The target is a volume per atom of 31.46 Å³ ± 0.03 Å³ for Ba2MgInGe2 (Pmm2). The share of Ge replaced by Si is varied and each setting is evaluated with r2SCAN in the unnamed plane-wave code. Calculations are available only at the following settings: 0, 25, 50, 75 and 100 %.

The first setting, 100 %, yields 30.84 Å³.

With the first result, obtained at the end of the range, lying below the target, the remaining candidates all lie on one side. 50 % follows and yields 31.15 Å³.

The change was in the right direction but insufficient. Continuing to 0 % gives 31.48 Å³.

This lies within the tolerance, and the search ends.